The task is to find, among 12 crystals that contain tellurium, a crystal whose band gap is 1.09 eV. A deviation of 0.09 eV is allowed. The calculations use r2SCANh in the unnamed plane-wave code, one crystal after another. The structures used here come from an earlier relaxation with PBEsol.

The table lists the known mean atomic mass of each candidate.

```
candidate    structure  mean atomic mass (u)
WTeO6              R32                    51
In4Te3S3            P1                    94
TeO3              R-3c                    44
WTeO6              R-3                    51
MgCdTe2            R3m                    98
AgInTe2          P-4m2                   119
MgCdTe2          I-42d                    98
Pb3Te2S         I4/mmm                   151
Zn2CdHg2Te5       Imm2                   128
In2Te3              Cm                   122
Cd5TeSe2S2       I-4m2                    91
SrZrTeO2        P4/mmm                    68
```

What do earlier results tell us? For crystals that contain tellurium, the band gap is mostly smaller when the mean atomic mass is higher. We pick candidates with this in mind.

We start with WTeO6 (R-3). The result is 3.08 eV. The value exceeds the target. Next is In2Te3, with a higher mean atomic mass, namely 122 u. The calculation gives 1.05 eV. This crystal meets the target of 1.09 eV. We stop after two runs.